# A worked example: setting the band gap of LiBr (wurtzite) through the thickness of a film with (10-10) faces

Here the aim is to adjust the thickness of a film with (10-10) faces until the band gap of LiBr (wurtzite) comes within 0.03 eV of 5.34 eV. Each run is a calculation with PBEsol in ABINIT. The available settings are limited to 3.6, 7.2, 10.7 and 14.3 Å, and the answer must be sought among these.

To begin with, we try 7.2 Å, and the result is 5.01 eV. We are below the target, and from one result we cannot yet tell the direction. We therefore calculate at 14.3 Å as well, with the result 4.85 eV.

Since the last step took us further from the target, we try 3.6 Å, on the opposite side. The result is 5.36 eV. The value agrees with the target of 5.34 eV within the tolerance, which concludes the search after three runs.